**Search among crystals that contain silicon for a specified maximum zone-centre phonon frequency without LO shift**

The aim is to identify which of 11 crystals that contain silicon has a maximum zone-centre phonon frequency without LO shift of 441 cm⁻¹, within 10 cm⁻¹. The maximum zone-centre phonon frequency without LO shift is calculated for one candidate at a time with PBEsol in VASP. The table below lists the mean nearest-neighbour distance of the candidates, as determined in earlier calculations.

| candidate | structure | mean nearest-neighbour distance (Å) |
|---|---|---|
| TaWMo2Si8 | Cmm2 | 2.608 |
| ZrMoSi2 | R-3m | 2.532 |
| Si9Ge | I-4 | 2.357 |
| NbSiC | P4/nmm | 1.970 |
| WMoSiC | P3m1 | 2.279 |
| Mn3Si | P6_3/mmc | 2.470 |
| NbSi2 | P6_422 | 2.571 |
| Si4GeSnN8 | Pm | 1.762 |
| PtIrSi2 | Pmc2_1 | 2.408 |
| GaSiP | R3m | 2.322 |
| Hf2AlSi2 | Immm | 2.546 |

In earlier results for crystals that contain silicon, the mean nearest-neighbour distance and the maximum zone-centre phonon frequency without LO shift mostly move in opposite directions: a larger mean nearest-neighbour distance goes with a lower maximum zone-centre phonon frequency without LO shift. This trend is used in selecting the next candidate. Starting with WMoSiC, a value of 616 cm⁻¹ was obtained. As the last result is too high, ZrMoSi2, with a larger mean nearest-neighbour distance (2.532 Å), was calculated next and gave 365 cm⁻¹. Joining the last two results by a straight line, the target corresponds to a mean nearest-neighbour distance of approximately 2.455 Å. The calculation for Mn3Si, the nearest remaining candidate at 2.470 Å, gave 387 cm⁻¹. A linear estimate from the last two points places the target near a mean nearest-neighbour distance of 2.318 Å. The closest remaining candidate is GaSiP, at 2.322 Å, which yielded 501 cm⁻¹. A straight line through the last two results put the target at a mean nearest-neighbour distance of about 2.400 Å. Of the remaining candidates, PtIrSi2 came nearest (2.408 Å) and gave 446 cm⁻¹. This is within the tolerance of the target, so this crystal is the one sought, and the search was ended after five runs.